**Determination of the biaxial strain in the (001) plane required for a given in-plane stress of ZrO2 (Pca2_1)**

The target is an in-plane stress of -9.3 GPa for ZrO2 (Pca2_1), with a tolerance of 0.9 GPa. The biaxial strain in the (001) plane is varied between runs, each calculated with PET-MAD-S 1.6 in UPET 0.3.1. At settings other than -2, -1, +1 and +2 %, no runs could be done.

At +2 %, the first calculation yields 7.7 GPa. The current result is too high, and more stretching needs more tensile stress. This fixes the side on which the next setting is chosen. At +1 % the calculation gives 4.2 GPa. By a linear estimate based on the last two runs, the target lies at about -2.9 %. The next run is therefore at -2 %, with the result -9.5 GPa. This lies within the tolerance, and the search ends after three runs.